This report follows a search among 11 crystals of four elements. The target is a mean nearest-neighbour distance of 2.1151 Å within 0.0200 Å, and we calculate each candidate with r2SCAN+rVV10 in the unnamed plane-wave code. Below, we list the mean atomic mass of each candidate, available before the search.

| candidate | structure | mean atomic mass (u) |
|---|---|---|
| Bi4TeSO4 | Cmmm | 106 |
| Ba2TiPbO6 | Fm-3m | 63 |
| ZrTiPb2O6 | I4/m | 65 |
| Nb2V2CN3 | Imm2 | 43 |
| ScAl2InO6 | P2_1/c | 31 |
| Ba2TaBiO6 | P4/mmm | 76 |
| ZnInAsTe | R3m | 96 |
| KLaRu2O6 | Amm2 | 48 |
| Ga5SbTe7Se2 | P3m1 | 101 |
| ZrTiPb2O6 | I4mm | 65 |
| MgHfAl2O6 | P4/mmm | 35 |

Earlier results for crystals of four elements show that those with a higher mean atomic mass mostly have a larger mean nearest-neighbour distance, and this guides the choice. The first candidate is ScAl2InO6, and its mean nearest-neighbour distance comes out at 1.8341 Å. To bring the value up, we take Ba2TiPbO6, a crystal with a higher mean atomic mass of 63 u. The result is 2.1738 Å. Too high. We therefore turn to Nb2V2CN3, whose mean atomic mass is lower at 43 u, and obtain 2.1112 Å. This crystal meets the criterion, and the search closes.